The task is to find the pressure at which InP (wurtzite) has a minimum direct gap of 0.688 eV, within 0.006 eV, using PBEsol calculations in GPAW 26.7.0. The search is confined to 0, 0.5, 1 and 1.5 GPa, as these are the only settings at which runs can be made.

At 0 GPa, the starting point, the result is 0.649 eV. With the first run at a limit of the range and its value too low, the remaining candidates all lie on one side. Trying 1 GPa next gives 0.727 eV. The last two points, joined by a straight line, suggest about 0.50 GPa. Taking the nearest setting, 0.5 GPa, the result is 0.688 eV. That meets the target within the tolerance, so no further runs are needed.